Which of 8 magnesium-doped crystals that contain oxygen reaches a change in volume per atom of 1.16 %, within 0.20 %? We compute candidates one by one using r2SCAN in VASP 6.6.1. Earlier calculations give the distance to the site's neighbours for each candidate, listed in the table below.

```
candidate  crystal structure                      defect  mean distance to neighbours (Å)
LiNiO2              I4_1/amd  Mg-doped, cell of 32 atoms                            2.010
NaScO2              I4_1/amd  Mg-doped, cell of 32 atoms                            2.196
YTaO4                   C2/c  Mg-doped, cell of 24 atoms                            2.357
Li3TaO4                I-43m  Mg-doped, cell of 32 atoms                            2.093
LiTaO3                   R3c  Mg-doped, cell of 40 atoms                            2.105
NaIO4                 I4_1/a  Mg-doped, cell of 24 atoms                            2.348
HfO2                  Pca2_1  Mg-doped, cell of 24 atoms                            2.177
Ca2SiCO6                 R32  Mg-doped, cell of 40 atoms                            2.168
```

For magnesium-doped crystals that contain oxygen, earlier results link a larger distance to the site's neighbours to a smaller change in volume per atom in most cases. That guides which candidate comes next. We start with Mg-doped YTaO4 and get -1.78 %. Too low. We pick Mg-doped NaScO2 with a smaller distance to the site's neighbours of 2.196 Å and obtain -0.44 %. We need a higher value and turn to Mg-doped LiTaO3, with a smaller distance to the site's neighbours of 2.105 Å. It returns 1.08 %. This is the crystal we want, and the search ends.